For ZrB2 (P6/mmm), which pressure brings the transverse speed of sound to 6.311 km/s, give or take 0.008 km/s? We find out by running PBEsol in VASP 6.6.1. In this set of calculations, runs are possible at 0, 2.5, 5, 7.5 and 10 GPa and nowhere in between.

We start at 0 GPa and get 6.262 km/s. We started at the edge of the range and landed too low. From here the search can only go one way, so we try 5 GPa. This gives 6.350 km/s.

A linear estimate from the last two points puts the target near 2.8 GPa, so we run at 2.5 GPa, the closest setting, and get 6.307 km/s. This is within the tolerance, and no further runs are needed.